Finding a crystal with the right shear modulus among crystals of space group R3m that contain selenium

The question here is which of 11 crystals of space group R3m that contain selenium has a shear modulus of 12 GPa, within 2 GPa. We calculate the shear modulus one candidate at a time with r2SCAN in the unnamed code. Each candidate's volume per atom is already known from earlier calculations, and the table collects them:

```
candidate  volume per atom (Å³)
GeSe                      23.74
Cd2TeSe                   31.97
ZnAlPSe                   21.48
Pb4Te3Se                  34.25
Sn4Se3S5                  25.03
MgInAsSe                  27.65
Zn2TeSe                   25.62
MgGaInSe4                 25.91
ZnAlSeN                   15.57
Hg2TeSe                   32.50
ZnBe3SeS3                 16.41
```

Earlier results give a useful rule for crystals of space group R3m that contain selenium: where the volume per atom is larger, the shear modulus is mostly lower. We let this guide the choice.

Our first choice is ZnAlPSe, and we get 41 GPa. The result exceeds the target. The next choice, Hg2TeSe, has a larger volume per atom of 32.50 Å³ and gives 13 GPa. This is the one, so we stop the search here.